Searching crystals that contain bromine for a target volume per atom

To find a crystal with a volume per atom of 38.0 Å³ within 0.5 Å³ among 9 crystals that contain bromine, candidates are calculated one after another with LDA in VASP. Known values of mean atomic mass for the candidates are as follows.

```
candidate       structure  mean atomic mass (u)
MoAsBr                R3m                    84
MgSn2Br6            P-31m                    82
Cs2ZrI5Br            I4mm                   119
RbPbIBrCl            Pmmm                   107
AgBr          zinc blende                    94
CsRbGa2BrCl5         Imm2                    61
Cs2In2Br3F3           R3m                    79
La2I3Br3             Amm2                   112
Mg2IBr3             P-6m2                    69
```

Among crystals that contain bromine, a higher mean atomic mass mostly goes with a larger volume per atom, according to earlier results. The search uses this trend to pick the next candidate. AgBr comes first and gives 27.5 Å³. With the result below the target, the search moves to a higher mean atomic mass and takes Cs2ZrI5Br (119 u), which gives 38.7 Å³. A linear estimate from the last two results places the target near a mean atomic mass of 117 u. The closest remaining candidate is La2I3Br3 (112 u), which yields 32.2 Å³. After three runs, the search stops short of its aim. The accumulated results and the guiding rule place the mean atomic mass of the wanted crystal between 112 u and 119 u. None of the remaining candidates lies in that interval, and the nearest value obtained was 38.7 Å³, for Cs2ZrI5Br.